At which biaxial strain in the (100) plane does the volume per atom of Cd5TeSe2S2 (I-4m2) reach 28.35 Å³, within 0.03 Å³? This is determined here through PBEsol calculations in VASP 6.6.1. Calculations are available only at the following settings: -0.75, 0, +0.75 and +1.5 %.

Starting at 0 %, the value obtained is 27.91 Å³.

At this stage the result is too low. It is known that stretching a crystal usually gives it more volume. The search therefore moves to +1.5 %, where the value is 28.34 Å³. The target is thereby reached within the tolerance, which ends the search after a total of two runs.